At what biaxial strain in the (010) plane does BN (Fmm2) have a band gap of 3.735 eV, within 0.010 eV? This is determined by calculation, using r2SCAN+rVV10 in VASP. Runs are limited to -2.4, -1.2, 0, +1.2 and +2.4 %, and no intermediate settings are available.

At 0 % the result is 3.877 eV. This is too high, and a single run does not show which way to go, so a second run was made at +1.2 %. It gives 3.805 eV.

The last two runs, joined by a straight line, point to about +2.4 %. The run at +2.4 %, the nearest available, gives 3.731 eV. This meets the target of 3.735 eV within tolerance. The search is complete after three runs.